Using LDA in CP2K, we calculate the electron affinity of 8 films with (100) faces that contain selenium one by one until one comes within 0.050 eV of 3.913 eV. The structures used here come from an earlier relaxation with PBEsol. Here is the band gap of each candidate, taken from earlier calculations.

| candidate | crystal structure | film | band gap (eV) |
|---|---|---|---|
| Zr3Se2O4(100) | – | 8 Å, Se at the surface | 0.53 |
| MgCd2Se3(100) | I-4m2 | 4.3 Å | 2.15 |
| Zn5TeSeS3(100) | Imm2 | 7.9 Å | 1.48 |
| Te8Se(100) | C2 | 3.7 Å | 1.00 |
| Zn5Se2S3(100) | C2 | 17.3 Å | 1.20 |
| ZrSe2(100) | P2_1/c | 19.2 Å | 0.22 |
| Pb5Te2Se3(100) | C2/m | 19.1 Å | 0.61 |
| Zn3CdHgSe5(100) | Imm2 | 8.2 Å | 1.17 |

In earlier results for films with (100) faces that contain selenium, the crystals with a smaller electron affinity were mostly the ones with a larger band gap, so we use the band gap to guide the search.

The first candidate, Zr3Se2O4(100), gives 5.234 eV.

The result is above the target, so we move to a larger band gap and try MgCd2Se3(100), at 2.15 eV. It gives 3.898 eV.

The result falls inside the tolerance, so this crystal is the one we were after.